Worked problem: a target minimum direct gap among crystals of three elements

Problem: which of 11 crystals of three elements has a minimum direct gap of 2.019 eV, within 0.100 eV? The minimum direct gap is calculated with rev-vdW-DF2 in CP2K 2026.2, one candidate at a time. All structures come from an earlier relaxation with PBE, a different method. Already available for every candidate is its mean atomic mass:

\begin{tabular}{lrr}
\hline
candidate & structure & mean atomic mass (u) \\
\hline
Ge3Sn3N8 & R3 & 49 \\
ZrSi5C6 & R3 & 25 \\
ScInN2 & Pna2\_1 & 47 \\
SnPb6Se7 & I4/mmm & 137 \\
ScBN2 & P3m1 & 21 \\
Rb2NiTe2 & Immm & 97 \\
KSbSe2 & P2/c & 80 \\
K2TiAs2 & Ibam & 55 \\
SiGe3O8 & C2/m & 31 \\
ZrHfO4 & Pc & 56 \\
ZnSiN2 & Pna2\_1 & 30 \\
\hline
\end{tabular}

Earlier results for crystals of three elements show that those with a higher mean atomic mass mostly have a smaller minimum direct gap. This guides the choice of the next candidate. Candidate one, ZrSi5C6, has a minimum direct gap of 1.906 eV. The result lies below the target, so ScBN2, whose mean atomic mass is lower at 21 u, is tried. It gives 2.060 eV. The calculation for ScBN2 gives 2.060 eV, which meets the target. In total, two runs were made.